## Setting the density of Ge2Sn2TeSe3 (P4/mmm) by adjusting the pressure

The task is to find the pressure that brings the density of Ge2Sn2TeSe3 (P4/mmm) to 6.00 g/cm³ within 0.01 g/cm³. I use r2SCAN in VASP for each run. For the calculations, I am limited to 0, 0.5, 1 and 2 GPa.

My first calculation is at 2 GPa, and the result is 6.15 g/cm³. With the value too high, I use the fact that pressure raises the density and pick 1 GPa next. This gives 6.05 g/cm³.

From the last two points, a straight line gives roughly 0.50 GPa. The closest setting I can use is 0.5 GPa, and it gives 6.00 g/cm³. The result lies within the tolerance, and I end the search.